The question is at which biaxial strain in the (001) plane the mean nearest-neighbour distance of Ta3VO10 (Pm) reaches 1.851 Å, within 0.001 Å. I answer it with PBE calculations in SIESTA. My runs are limited to -1, 0, +1 and +2 %.

My first setting was 0 %, which gives 1.853 Å. That is too high, and one run does not tell me which direction to go, so I tried -1 % next. It gives 1.860 Å. Moving that way took the result further from the target. At +1 %, on the other side, I get 1.851 Å. That is within tolerance, so I stopped there.

The complete run log, in order of execution, is as follows.

\begin{tabular}{lr}
\hline
strain (\%) & mean nearest-neighbour distance (Å) \\
\hline
0 & 1.853 \\
-1 & 1.860 \\
1 & 1.851 \\
\hline
\end{tabular}